Among 11 crystals that contain aluminium, one is sought with a formation energy of 0.201 eV/atom, within 0.030 eV/atom. Since each formation energy must be calculated with PET-MAD-S 1.6 in UPET, the candidates are taken one by one. The following table gives the mean nearest-neighbour distance of the candidates, as obtained in earlier calculations.

```
candidate,structure,mean nearest-neighbour distance (Å)
Sc2AlIn3N6,P31m,2.03
Al2Ge,CdI2 type,2.81
Al3GaSb3As,R3m,2.57
AlGaSbN,Pmm2,2.13
Al7Ru,Cmmm,2.71
Al3GaInSb5,Imm2,2.69
Al2CuAgTe4,Ama2,2.60
Al2CuAg,Pmm2,2.67
AlIn6P7,R3m,2.51
Ti2Al10W3Mo,P4mm,2.69
Al4AsP3,R3m,2.38
```

Earlier results for crystals that contain aluminium show that those with a larger mean nearest-neighbour distance mostly have a higher formation energy. This guides the choice of the next candidate.

The calculation for AlIn6P7, the first candidate, yields -0.412 eV/atom.

This is too low, so a crystal with a larger mean nearest-neighbour distance is chosen next: Al2Ge, with a mean nearest-neighbour distance of 2.81 Å. It gives 0.200 eV/atom.

Since this is within the tolerance, this crystal is the one that was looked for.